The task is to find the biaxial strain in the (0001) plane that puts the band gap of AlPO4 (P3_121) at 7.32 eV, with a tolerance of 0.01 eV. We calculate with HSE06@PBE, using GPAW 26.7.0. All structures were first relaxed with PBE. The calculations here then started from them. The available settings are -2, -1, 0, +1 and +2 %. There are no runs at any other setting.

The first run is at -2 % and gives 7.46 eV. We started at one end of the settings and landed too high. So the search continues on the only side left, with 0 %, giving 7.37 eV.

Draw a straight line through the last two points: it hits the target near +1.1 %. We take +1 %, the closest setting, and get 7.32 eV. That is close enough to 7.32 eV, within the tolerance, so the search ends after three runs.

All runs so far, in the sequence in which they were made, are collected below.

| strain (%) | band gap (eV) |
|---|---|
| -2 | 7.46 |
| 0 | 7.37 |
| 1 | 7.32 |